### Finding the biaxial strain in the (10-10) plane that gives Na2Pt (P6_3/mmc) a chosen mean nearest-neighbour distance

Which biaxial strain in the (10-10) plane gives Na2Pt (P6_3/mmc) a mean nearest-neighbour distance of 2.9272 Å, within 0.0005 Å? We find out by calculation with PBE in VASP. Runs are available only at 0, +0.5, +1 and +1.5 %.

The starting point is 0 %. There the value is 2.9237 Å.

At this point the value is too low. A known fact helps here: stretching a crystal usually moves its atoms apart. It points the search toward +0.5 %. The value for +0.5 % is 2.9270 Å.

That result is close enough to the target of 2.9272 Å. The search stops here.